This page records a search for the pressure at which the mean nearest-neighbour distance of W2SeS3 (P3m1) comes to 2.4158 Å, with a tolerance of 0.0007 Å. All runs use PBE+D3(BJ) in GPAW 26.7.0. Only the settings 0, 1.5, 3 and 4.5 GPa are available for runs.

We start at 0 GPa, which gives 2.4296 Å. As pressure usually brings the atoms closer together, and the result so far is too high, 3 GPa is tried next. It yields 2.4202 Å.

A straight line through the last two runs reaches the target at about 4.4 GPa. The nearest available setting is 4.5 GPa, which gives 2.4158 Å. This meets the target of 2.4158 Å within the tolerance, so no further runs are needed.